## The minimum direct gap of crystals that contain oxygen and a search for a set value

Which of 11 crystals that contain oxygen has a minimum direct gap of 1.39 eV, within 0.10 eV? The minimum direct gap is calculated with LDA in VASP 6.6.1, one candidate at a time. Before the search, the formation energy of each candidate is known from previous calculations, as listed below.

```
candidate   structure  formation energy (eV/atom)
LaMgScO4         I4mm                      -3.370
AlInCu2O4       P-3m1                      -1.809
ZrSiO4           Cmmm                      -3.290
HfSiGeSnO8        P-1                      -2.701
LaYAl2O6          R32                      -3.768
BaTi2PbO6      P4/mmm                      -3.100
HfO2           Pca2_1                      -4.002
TaNbO5         Pmn2_1                      -3.113
SnO2         I4_1/amd                      -1.968
SnSiO4          I-4m2                      -2.396
NaTi2BiO6        P4mm                      -2.789
```

Earlier results for crystals that contain oxygen show that those with a higher formation energy mostly have a smaller minimum direct gap. This guides the choice of the next candidate. First comes SnSiO4, whose minimum direct gap is 2.88 eV. This is too high, so the next candidate has a higher formation energy: AlInCu2O4, at -1.809 eV/atom. It gives 1.45 eV. The match is within the tolerance, so the search over crystals is complete.